# Finding a target ionisation energy among films with (100) faces

The target is an ionisation energy of 4.558 eV, with a tolerance of 0.100 eV. The candidates are 11 films with (100) faces. The ionisation energy comes from PBE calculations in VASP, one crystal at a time. The table lists the mean nearest-neighbour distance of each candidate, taken from earlier calculations.

```
candidate      crystal structure    film  mean nearest-neighbour distance (Å)
CdSO4(100)                Pmn2_1   6.6 Å                                1.616
SiO2(100)               P4_12_12   5.1 Å                                1.637
Al3As2N(100)               I-4m2   7.5 Å                                2.165
CoSbO4(100)                I-4m2   3.9 Å                                1.905
Cs2SnCl6(100)              Fm-3m  11.4 Å                                2.740
BaClF(100)                P4/nmm   8.9 Å                                2.762
HfSnO4(100)                 C2/m  10.5 Å                                2.062
HfTiO4(100)                 P2_1   4.9 Å                                1.918
GaIn2Sb3(100)              I-4m2   9.2 Å                                2.780
Al5As2P3(100)               Imm2   7.9 Å                                2.371
ScInO3(100)                 C2/m  11.6 Å                                2.070
```

Within films with (100) faces, the ionisation energy is mostly lower where the mean nearest-neighbour distance is larger. Earlier results show this trend. It guides which candidate comes next.

SiO2(100) is calculated first. It gives 8.507 eV. Above the target. The search turns to BaClF(100), whose mean nearest-neighbour distance is 2.762 Å, a larger value. Its result is 6.394 eV. Too high. GaIn2Sb3(100) is chosen next for its larger mean nearest-neighbour distance of 2.780 Å. The result is 4.518 eV. The crystal meets the target. No further candidates are needed.